### Searching films that contain magnesium for a target band gap

Which of 14 films that contain magnesium has a band gap of 1.458 eV, within 0.100 eV? Candidates are calculated one at a time with PBEsol using VASP. Each candidate has a known mean nearest-neighbour distance from previous calculations. The table shows these values.

| candidate | crystal structure | film | mean nearest-neighbour distance (Å) |
|---|---|---|---|
| MgSnAs2(110) | I-42d | 6.5 Å | 2.5826 |
| Mg2Bi(010) | Amm2 | 5.3 Å | 3.0170 |
| Mg5Si5Bi2As8(11-20) | – | 10 Å, Bi at the surface | 2.4106 |
| MgCdSe2(110) | I-42d | 8.5 Å | 2.5450 |
| MgAl4(010) | P-1 | 14.1 Å | 2.7795 |
| Mg2ZnCdS4(11-20) | R-3m | 3.7 Å | 2.3407 |
| MgCdHgTe3(010) | Imm2 | 6.9 Å | 2.7652 |
| Mg5ZnO6(100) | C2/m | 19.0 Å | 2.1000 |
| Mg4TeSeS2(11-20) | P3m1 | 6.3 Å | 2.4531 |
| MgZn2O3(100) | Cmc2_1 | 9.7 Å | 1.9254 |
| MgGaInO4(11-20) | R3m | 8.4 Å | 1.9567 |
| MgCu3(11-20) | R-3m | 8.1 Å | 2.4768 |
| MgScSe2I(100) | I-4m2 | 6.4 Å | 2.6106 |
| NaMgSb(100) | P4/nmm | 11.5 Å | 2.9232 |

Earlier results for films that contain magnesium show a trend. Those with a larger mean nearest-neighbour distance mostly have a smaller band gap. This trend guides the choice of candidates. The first candidate is Mg5ZnO6(100). Its band gap comes out as 3.154 eV. The last result is too high. A larger mean nearest-neighbour distance should help, so MgScSe2I(100) (2.6106 Å) is calculated. It gives 0.197 eV. The last two results, joined by a straight line, suggest a mean nearest-neighbour distance of about 2.3929 Å. Mg5Si5Bi2As8(11-20) is nearest among those left, at 2.4106 Å. It gives 0.246 eV. The result is below the target. The next candidate should have a smaller mean nearest-neighbour distance. That is Mg2ZnCdS4(11-20), at 2.3407 Å, which gives 2.740 eV. The search ends here without a match. Based on the results so far and the rule that guided the search, the wanted crystal should have a mean nearest-neighbour distance between 2.3407 Å and 2.4106 Å. None of the untried candidates falls in that range. The closest result was that of Mg5Si5Bi2As8(11-20), at 0.246 eV.